Selection of a crystal by longitudinal speed of sound from crystals that contain silver

The aim was to find which of 12 crystals that contain silver had a longitudinal speed of sound of 5.143 km/s, within 0.060 km/s. The longitudinal speed of sound was calculated for one candidate at a time with PBEsol in the unnamed plane-wave code. The table below gives the known mean atomic mass of every candidate.

```
candidate         structure  mean atomic mass (u)
ScAg              CsCl type                 76.41
AgPdSn2               P-3m1                112.93
Ag3Pt              P6_3/mmc                129.67
Ga2CuAgTe2SeS            P1                 84.64
ZrAlCuAg               P4mm                 72.41
Al2GaAg3S6             P31m                 53.30
GaCd2AgSe4            I-42m                 89.79
InCuAg         half-Heusler                 95.41
Cu3AgGe4P4S4            R3m                 52.57
AlAg7                 Fm-3m                 97.76
Ag2HgGeSe2S2           Fmm2                 88.88
MgCuAgSiSe4             I-4                 67.46
```

Earlier results for crystals that contain silver showed that those with a higher mean atomic mass mostly had a lower longitudinal speed of sound. This trend guided the choice of candidates. The first calculation, for InCuAg, returned 3.545 km/s. Since the value fell short of the target, Cu3AgGe4P4S4 was chosen for its lower mean atomic mass of 52.57 u. Its result was 5.299 km/s. Linear estimate of the mean atomic mass at the target: about 56.38 u. Nearest remaining candidate: Al2GaAg3S6 (53.30 u). Result: 5.110 km/s. It matched 5.143 km/s within the tolerance, which identified it as the crystal looked for. The search took three runs.